Problem: find one of 12 crystals that contain tellurium with a band gap of 0.266 eV, allowing 0.060 eV. Calculations use LDA in GPAW, one candidate at a time.

For all candidates, the mean atomic mass is available beforehand:

```
candidate  structure  mean atomic mass (u)
CdSnTeSe        P3m1                 109.4
Zn3BeTe4        P3m1                  89.4
Mg2TeSe        P-4m2                  63.8
Ba2YGaTe5     Cmc2_1                 119.0
GePbTeSe         R3m                 121.6
MoTeS         P6_3mc                  85.2
Hg4Te3Se       P-43m                 158.0
MgZn2Te3        P3m1                  89.6
ZnHgTeSe         R3m                 118.1
ZnTe       rock salt                  96.5
Al2Si2TeS       P2/m                  45.0
Hg2TeS          R-3m                 140.2
```

In earlier results for crystals that contain tellurium, crystals with a higher mean atomic mass mostly have a smaller band gap. This rule, which applies to crystals that contain tellurium, directs the search. A first calculation, for MoTeS, yields a band gap of 0.346 eV. The value exceeds the target, so the choice moves to a higher mean atomic mass. Zn3BeTe4 (89.4 u) gives 1.623 eV. The result for Zn3BeTe4 moved away from the target, against the rule of thumb. The mean atomic mass is therefore not the only factor. The search continues. To come down, the next choice is Hg4Te3Se, whose mean atomic mass of 158.0 u is higher. It gives 0.000 eV. The line through the two most recent results reaches the target near a mean atomic mass of 146.8 u. We take Hg2TeS (140.2 u) and obtain 0.000 eV. The result is below target, so a lower mean atomic mass is called for. GePbTeSe has 121.6 u and comes out at 0.317 eV. The condition is satisfied, and the search is complete after five runs.